**Finding the pressure that gives NbP (I4_1md) a target lattice parameter c**

I wanted to find the pressure at which the lattice parameter c of NbP (I4_1md) reaches 11.4233 Å, within 0.0080 Å, using PBE calculations in CP2K. In this setup, runs are possible only at 0, 2, 4 and 6 GPa.

At 0 GPa, the first result was 11.4850 Å.

So far the result is too high. It is known that pressure usually shortens the lattice parameters. On that basis I continued with 4 GPa, which gave 11.3658 Å.

A straight line through the last two runs reaches the target at about 2.1 GPa. The nearest available setting is 2 GPa, which gave 11.4274 Å.

The result lies within the tolerance of the target, so no further runs are needed.